Searching crystals that contain lithium for a wanted Debye temperature

This entry follows a search through 11 crystals that contain lithium for a Debye temperature of 390.20 K, within 10.00 K. Each candidate is calculated in turn with PBEsol, using the unnamed plane-wave code.

Earlier calculations give the mean nearest-neighbour distance of each candidate, listed below.

```
candidate   structure  mean nearest-neighbour distance (Å)
BaCaLi2Bi2      P-3m1                               3.0349
Li4PH          I4_1/a                               1.9735
Li4AsH         I4_1/a                               1.9739
NaLiAl2O4      C222_1                               1.8490
Sr2LiReO6       Fm-3m                               2.0656
LiScNCl           R3m                               2.2781
Li2ZnSiS4      Pmn2_1                               2.2124
LiIn2BiS2       I-4m2                               2.5356
Li3NbS4         P-43m                               2.3589
LiTaO2       P6_3/mmc                               2.1092
RbLiTaNbO6        R3m                               1.9973
```

The choice is guided by earlier results for crystals that contain lithium, where the Debye temperature is mostly lower when the mean nearest-neighbour distance is larger.

Starting with BaCaLi2Bi2, we get 226.62 K.

That is too low, so next comes a crystal with a smaller mean nearest-neighbour distance: LiIn2BiS2, at 2.5356 Å. It gives 174.76 K.

That went the wrong way: LiIn2BiS2 is further from the target, which shows that the mean nearest-neighbour distance doesn't decide everything. We carry on. Since that is too low, we pick RbLiTaNbO6, whose mean nearest-neighbour distance is smaller at 1.9973 Å. Its result is 390.82 K.

That fits, so the search stops with this crystal.